Which of 10 crystals of space group C2/m that contain germanium has a Debye temperature of 434 K, within 9 K? We calculated the Debye temperature with SevenNet-l3i5 in SevenNet, one candidate at a time.

For each candidate, the volume per atom is already available from earlier calculations and is given in the table below.

```
candidate    volume per atom (Å³)
Hf3SiGe2N8                  11.58
Ge2OF5                      11.97
NbWSi2Ge2                   14.99
Ge8Te3Se2S3                 23.57
IrGe                        16.21
GePb5Se2S4                  26.89
Zn2Si2GeO8                  11.46
Mg2TiGeO6                    9.74
SiGePb2O8                   11.62
Hf4SiGeN8                   12.02
```

Earlier results for crystals of space group C2/m that contain germanium show that those with a larger volume per atom mostly have a lower Debye temperature. This trend was used to guide the choice among the candidates.

We began with GePb5Se2S4, for which the Debye temperature is 207 K.

To raise the result, we selected a crystal with a smaller volume per atom: NbWSi2Ge2, at 14.99 Å³. Its calculation yields 439 K.

The result lies within the tolerance, and this crystal is therefore the one sought.